The question addressed here is what biaxial strain in the (0001) plane gives Si3Ge3N8 (P-6) a band gap of 2.485 eV, to within 0.040 eV. Each step is a calculation with PBE, carried out in the unnamed code. The available settings are limited to -2, -1, 0, +1 and +2 %.

The first run, at +1 %, gives 2.734 eV.
As the result exceeds the target and one run cannot indicate the way to go, a further calculation is done at −1 %, with a result of 3.147 eV.
Drawing a straight line through the last two results puts the target near +2.2 %. At +2 %, the nearest setting available, the value is 2.470 eV.
This is within the tolerance of the target, so the search ends here.